**Tuning the volume per atom of LaInO3 (Pnma) by biaxial strain in the (001) plane**

The target is a volume per atom of 14.527 Å³ for LaInO3 (Pnma), with a tolerance of 0.030 Å³. The setting varied is biaxial strain in the (001) plane, and each point is calculated with PET-OMAD-S in UPET 0.3.1. Only -1.2, 0, +1.2 and +2.4 % can be used as settings for the runs.

At +1.2 %, the first calculation yields 14.385 Å³. Because stretching a crystal usually gives it more volume, a value that is too low points to +2.4 % as the next setting. That run gives 14.539 Å³.

With the result this close to 14.527 Å³, within the tolerance, no further runs are needed. The search took two runs. Interpolation between the runs puts the exact value of 14.527 Å³ at about +2.31 %.